For SrCaSn2O6 (Fm-3m), the pressure giving a density of 5.922 g/cm³, within 0.010 g/cm³, was sought. The runs used r2SCAN in GPAW 26.7.0. Runs were available for 0, 2.5, 5 and 7.5 GPa, and only for these.

A first run was made at 0 GPa. It gave 5.842 g/cm³.

The value so far was too low. Because pressure raises the density, the next run used 5 GPa, which gave 6.006 g/cm³.

Taking a straight line through the previous two runs, the target lay at about 2.4 GPa. 2.5 GPa was the nearest setting available and gave 5.926 g/cm³.

With this the target of 5.922 g/cm³ was met within the tolerance, and the search stopped.